For Sr2SnS4 (Ama2), we look for the biaxial strain in the (010) plane giving an in-plane stress of -2.1 GPa, accepting results within 0.2 GPa. The calculations use MACE-MPA-0 in MACE 0.3.16. Calculations can be carried out only at -2.4, -1.2, +1.2 and +2.4 %, so any answer is restricted to these settings.

The first run, at -1.2 %, gives -0.9 GPa. At this point the result is too high. It is known that more stretching needs more tensile stress, so the search moves to -2.4 %, obtaining -2.0 GPa. With this value inside the tolerance, the workflow finishes.